The minimum direct gap of crystals of space group C2 and the selection of a candidate

To find which of 12 crystals of space group C2 reaches a minimum direct gap of 4.9 eV within 0.2 eV, the candidates are calculated one by one with LDA in CP2K. Earlier calculations give the mean nearest-neighbour distance of each candidate, as listed below.

| candidate | mean nearest-neighbour distance (Å) |
|---|---|
| Ga4N3F3 | 1.9403 |
| Ge2CO6 | 1.5296 |
| Cd2Ge2AsP3 | 2.3774 |
| B3SbO6 | 1.4318 |
| B3AsO6 | 1.4083 |
| SiO2 | 1.6086 |
| Si5Ge7 | 2.3877 |
| TeSe5 | 2.5025 |
| Sc3Al2InN6 | 2.0988 |
| YScSi2O7 | 1.7124 |
| Al4N3F3 | 1.8557 |
| SnSiO4 | 1.6807 |

Among crystals of space group C2, a larger mean nearest-neighbour distance has mostly gone with a smaller minimum direct gap in earlier results, and the choice of candidates follows this.

1. The first candidate is Cd2Ge2AsP3, with a minimum direct gap of 0.6 eV.
2. The result is too low, so the next candidate should have a smaller mean nearest-neighbour distance: SiO2, at 1.6086 Å, which gives 7.3 eV.
3. From a straight line through the last two points, a mean nearest-neighbour distance of about 1.8840 Å should meet the target. The nearest candidate left is Al4N3F3, at 1.8557 Å, giving 3.4 eV.
4. According to a linear estimate from the last two results, the target lies at a mean nearest-neighbour distance of about 1.7607 Å. Among those left, YScSi2O7 is nearest (1.7124 Å) and gives 5.0 eV.

With this result inside the tolerance, the search among crystals ends after four runs.